To find which of 11 crystals of two elements has an elastic constant C12 within 1 GPa of 46 GPa, I calculated the candidates in turn with revPBE+D3(BJ), using Quantum ESPRESSO.

From earlier calculations, the volume per atom of each candidate is already known:

```
candidate,volume per atom (Å³)
BaO (rock salt),21.5
MgTe (zinc blende),32.3
CaO (rock salt),13.6
ZnCl2 (P4_2/nmc),23.5
HgTe (zinc blende),34.8
MgO (rock salt),9.2
ZnTe (zinc blende),27.7
Li3Au (Fm-3m),13.4
HgSe (zinc blende),29.2
SrO (rock salt),17.1
Li3Cd (Fm-3m),15.9
```

For crystals of two elements, previous results suggest that a larger volume per atom tends to mean a lower elastic constant C12, and I picked candidates accordingly.

The first candidate was ZnCl2. Its elastic constant C12 is 2 GPa. As the last result was too low, the search moved to a smaller volume per atom and took MgO (9.2 Å³), giving 82 GPa. Following a straight line through the last two results, the target lies at a volume per atom of about 15.6 Å³. The nearest crystal left is Li3Cd (15.9 Å³), and its result was 26 GPa. That was too low. I tried Li3Au next, with a volume per atom of 13.4 Å³, which is smaller, and found 46 GPa. So this is the crystal I was looking for, and I stopped after four runs.